We look for a crystal among 11 crystals that contain titanium with a volume per atom of 15.34 Å³. A result within 0.20 Å³ counts. Each candidate is calculated on its own with PET-MAD-S 1.6 in UPET 0.3.1. The table below gives the known mean atomic mass of every candidate.

```
candidate   structure  mean atomic mass (u)
TiTa5Al2C4       P3m1                    88
HfTi3Si8         Amm2                    46
Ti5NbO12         C2/m                    29
Ti2W3            C2/m                   129
TiTaSi4        P2_1/m                    57
Ti2NbN3          Pmmm                    38
HfTiSi2Ge2       F222                    71
Ti4CN3           Pmmm                    31
HfTiNb2N4        P2/m                    59
BaTiAg2Se4       I222                    90
TiAl2Rh          P3m1                    51
```

Among crystals that contain titanium, a higher mean atomic mass mostly goes with a larger volume per atom. This is known from earlier results. It guided my choice.

We start with HfTi3Si8. The result is 14.64 Å³.

The value is too low, so the next crystal needs a higher mean atomic mass. We try TiAl2Rh (51 u) and get 15.35 Å³.

This result is within the tolerance, so the search is over. This is the crystal we wanted.